In this exercise we ask at which shear strain between [110] and [001] the Fermi velocity of Mn2CoAu (P4/mmm) reaches 4.567 ×10⁵ m/s, within 0.006 ×10⁵ m/s. We answer the question with PBEsol calculations in GPAW. Only 0, +1.8, +3.6 and +5.4 % are available as settings for the runs, and any answer must be chosen from among them.

We begin with a run at 0 %, which gives 4.581 ×10⁵ m/s. Since the first run already sat at an end of the range and came out too high, the search can only move the other way. +1.8 % gives 4.565 ×10⁵ m/s. This lies within the tolerance of the target, so the search ends here. For an exact value of 4.567 ×10⁵ m/s, interpolation between the runs gives a setting of about +1.58 %.